Using HSE06@PBE in GPAW, we look for the biaxial strain in its plane that brings the ionisation energy of Ga2SeS (single layer) to 6.43 eV, within 0.01 eV. The crystal structures were relaxed beforehand with PBE, and these calculations start from those structures. Now, runs can be done at 0, +1, +2 and +3 %, but not at any other setting.

Our opening run at 0 % yields 6.47 eV. The first run lay at the limit of the available settings, and its value is too high. Of the settings left, +1 % is taken next. The result is 6.43 eV. That is within the tolerance of the target, so the search stops here.